Using VASP with HSE06, we calculate the band gap of 13 crystals that contain sulfur one at a time, until one reaches 1.306 eV within 0.090 eV. Structural relaxation was done separately, with r2SCAN. Below, every candidate appears with its known mean atomic mass.

```
candidate,mean atomic mass (u)
BaWS4 (I4_1/a),74.9
GeSnSeS (R3m),75.6
ZnPbS2 (P4mm),84.2
Hg4TeSe2S (P4/mmm),140.0
HgSnTeS (Pmm2),119.7
Cd2Ag4GeSnS8 (Pm),69.0
MgPbSeS (Pmm2),85.6
RuS2 (Pa-3),55.1
Sc2Ge2Te3S2 (Cm),75.8
Cd3Te2S (P3m1),104.1
ZrS2 (I4_1/amd),51.8
Cs2LiVS4 (Fddd),56.5
Ag4TeSe3S2 (Cm),86.0
```

Earlier results for crystals that contain sulfur show that those with a higher mean atomic mass mostly have a smaller band gap. This guides the choice of candidates.

We start with Cd2Ag4GeSnS8, which gives 1.613 eV.

The value lies above the target. Next is Sc2Ge2Te3S2, whose mean atomic mass of 75.8 u is higher, and it gives 1.310 eV.

With this result, the crystal that was looked for is found after two runs.